To locate the biaxial strain in its plane giving a density of states near the Fermi level of 0.790 states/eV per atom (within 0.009 states/eV per atom) for VClO (single layer), a series of PBEsol calculations was run in GPAW 26.7.0 with local orbitals. The grid of settings comprised -2.4, -1.2, 0, +1.2 and +2.4 % only.

The search began at -1.2 %, where the value was 0.843 states/eV per atom. A second run was needed to determine the direction, because the value was too high. At 0 % it gave 0.788 states/eV per atom. With this result inside the tolerance, the search ended.